Biaxial strain in the (0001) plane needed to reach a target band gap in AlBN2 (P3m1)

We look for the biaxial strain in the (0001) plane at which the band gap of AlBN2 (P3m1) equals 3.78 eV, allowing a tolerance of 0.02 eV. The answer comes from calculations with PBE in VASP. The crystal structures were relaxed beforehand with PBEsol, a different method from the one used for the values here. For this question, results exist at -2.4, -1.6, -0.8 and 0 % only.

Run one is made at 0 %. It gives 4.18 eV. The search began at one boundary of the settings, where the value proved too high. Moving to the only side left, it tries -1.6 % and finds 3.92 eV.

A straight line through the last two runs reaches the target at about -2.46 %. The nearest available setting is -2.4 %, which gives 3.77 eV. That result is close enough to the target of 3.78 eV, and no further runs are needed.